# Matching a target substitution energy among aluminium-doped crystals

Here we search 10 aluminium-doped crystals for a substitution energy of 0.26 eV, to within 0.03 eV. Each candidate is calculated in turn with PET-OMat-S, using UPET.

From previous calculations, the change in volume per atom of every candidate is known. The table lists them.

| candidate | crystal structure | defect | change in volume (%) |
|---|---|---|---|
| Zn6TeS5 | P3m1 | Al-doped, cell of 36 atoms | 0.68 |
| ZnCd3Se4 | P-43m | Al-doped, cell of 32 atoms | 0.44 |
| Sn2TeS3 | Ima2 | Al-doped, cell of 24 atoms | -3.64 |
| Ta3Ga2 | P4/mbm | Al-doped, cell of 30 atoms | 0.14 |
| Co3Ni2Si10 | Immm | Al-doped, cell of 30 atoms | 3.61 |
| Hf2SiC | Pmn2_1 | Al-doped, cell of 32 atoms | 0.43 |
| ScTaFe2 | Heusler | Al-doped, cell of 32 atoms | 1.36 |
| CeZnAgAs2 | P3m1 | Al-doped, cell of 30 atoms | 0.35 |
| Si3GeSn | R3m | Al-doped, cell of 30 atoms | 0.72 |
| CdSnSe2 | P4/mmm | Al-doped, cell of 32 atoms | -0.22 |

Among aluminium-doped crystals, a larger change in volume per atom has mostly gone with a higher substitution energy in earlier results. That is used here to pick candidates.

1. We start with Al-doped Co3Ni2Si10. Its substitution energy comes out at 3.17 eV.
2. Above target. Next is Al-doped CdSnSe2, chosen for its smaller change in volume per atom (-0.22 %), and it gives 0.05 eV.
3. A straight line through the last two results puts the target at a change in volume per atom of about 0.04 %. Of the crystals left, Al-doped Ta3Ga2 comes nearest, at 0.14 %, and gives 0.12 eV.
4. Below target. Next is Al-doped Hf2SiC, chosen for its larger change in volume per atom (0.43 %), and it gives 0.70 eV.
5. Too high, so the next pick has a smaller change in volume per atom. That is Al-doped CeZnAgAs2, at 0.35 %, and it comes out at 0.25 eV.

This crystal fits the target, and the search ends here.